Search among crystals with the wurtzite structure for a target volume per atom

Goal: find among 12 crystals with the wurtzite structure a crystal whose volume per atom is 27.84 Å³, within 0.70 Å³. Each candidate was calculated separately with PET-OMAD-S+D3(BJ) in UPET. The candidates and their already known mean atomic masses were as follows.

```
candidate  mean atomic mass (u)
GeC                          42
GaP                          50
LiCl                         21
BN                           12
ZnO                          41
AlP                          29
AgI                         117
SnC                          65
BeS                          21
AgBr                         94
CdSe                         96
SiC                          20
```

Among crystals with the wurtzite structure, a higher mean atomic mass had mostly gone with a larger volume per atom in earlier results, and we chose candidates accordingly. The first candidate was AlP, and its volume per atom came out as 19.97 Å³. This was too low, so a crystal with a higher mean atomic mass came next: GaP, whose mean atomic mass is 50 u. It gave 19.54 Å³. Against the rule of thumb, GaP took the result further from the target. The mean atomic mass alone did not decide it, and we continued. Since the result was too low, we chose AgBr, with a higher mean atomic mass (94 u). Its result was 27.78 Å³. That matched the target of 27.84 Å³, and no further crystals were checked.